The question considered here is at which strain along [001] under uniaxial stress the mean nearest-neighbour distance of Pd3Bi2Se2 (C2/m) reaches 2.5771 Å, to within 0.0005 Å. It is answered by calculations with r2SCAN in VASP 6.6.1. Only the settings -1.5, -0.75, 0, +0.75 and +1.5 % are accessible to calculation.

The initial run is made at 0 %. It gives 2.5735 Å.

The next run uses +1.5 % and gives 2.5773 Å. This setting was chosen because the value so far was too low, and stretching a crystal usually moves its atoms apart. The deviation from the target is within the tolerance, and the search ends here.